Maximum atomic spin moment of LiVMnO4 (Cmcm) as a function of share of O replaced by N

Target: a maximum atomic spin moment of 4.07 μB for LiVMnO4 (Cmcm), within 0.02 μB. Variable: share of O replaced by N. Method: r2SCAN in VASP 6.6.1. The calculations can be done at 0, 4.17, 6.25 and 12.5 % and at no other setting.

The search begins at 0 %, with a result of 4.45 μB. A value that is too high at an end setting leaves one direction open. The search takes that direction. 6.25 % gives 4.41 μB. The value moved toward the target but did not reach it. A run further on, at 12.5 %, gives 4.07 μB. The tolerance is met. The search stops here.